**Identification of a crystal with a specified minimum optical phonon frequency among crystals of space group P3m1**

From a set of 8 crystals of space group P3m1, a crystal with a minimum optical phonon frequency of 76 cm⁻¹, within 3 cm⁻¹, is to be found by successive PET-OMat-S calculations with UPET. The bulk modulus of each candidate, as known from earlier calculations, is listed in the following table.

```json
[
  {"candidate": "Ni2Ru2SiGe", "bulk modulus (GPa)": 215.24},
  {"candidate": "NiCuAg", "bulk modulus (GPa)": 135.20},
  {"candidate": "ZrNb4VN6", "bulk modulus (GPa)": 249.14},
  {"candidate": "Co10NiIr", "bulk modulus (GPa)": 173.49},
  {"candidate": "TiCrSiC3", "bulk modulus (GPa)": 167.20},
  {"candidate": "GaIn2AsN2", "bulk modulus (GPa)": 86.85},
  {"candidate": "Ta2CoCuSn2", "bulk modulus (GPa)": 130.96},
  {"candidate": "Hg6Se5S", "bulk modulus (GPa)": 41.51}
]
```

Among crystals of space group P3m1, a higher minimum optical phonon frequency has mostly been found together with a higher bulk modulus in earlier work. The selection is guided accordingly. A value of 36 cm⁻¹ is obtained for Co10NiIr, the first candidate. A higher bulk modulus is sought next because the value is too low, and ZrNb4VN6, with a bulk modulus of 249.14 GPa, gives 75 cm⁻¹. This crystal is therefore the one sought, and the search was ended after two runs.